One candidate at a time, the surface energy of 10 films with (11-20) faces that contain germanium is calculated with MACE-MPA-0 in MACE 0.3.16 until one comes to 1.374 J/m², within 0.040 J/m². The table lists the mean nearest-neighbour distance of every candidate, taken from earlier calculations.

```
candidate,crystal structure,film,mean nearest-neighbour distance (Å)
ScAuGe(11-20),P6_3mc,8.6 Å,2.6655
GeSnTeSe(11-20),R3m,8.4 Å,2.7228
EuGe2(11-20),P6/mmm,4.4 Å,2.8254
GeSnSb2(11-20),R3m,9.7 Å,2.7529
Si3GeSnC3(11-20),R3m,5.0 Å,1.9339
GePb2C(11-20),R3m,4.1 Å,2.3446
Ni2Ge(11-20),P6_3/mmc,6.0 Å,2.4300
Si2GeC(11-20),R3m,6.9 Å,2.0118
Al2Ga2PdGe(11-20),R3m,6.4 Å,2.5581
Si3GeSn2C4(11-20),R3m,5.1 Å,1.9667
```

Trend from earlier results, limited to films with (11-20) faces that contain germanium: larger mean nearest-neighbour distance, mostly lower surface energy. Candidates are picked accordingly.

1. Starting with ScAuGe(11-20) gives a surface energy of 1.162 J/m².
2. Since the value is below the target, a candidate with a smaller mean nearest-neighbour distance follows: Ni2Ge(11-20), at 2.4300 Å. Result: 1.373 J/m².

This is the crystal sought, and the search ends.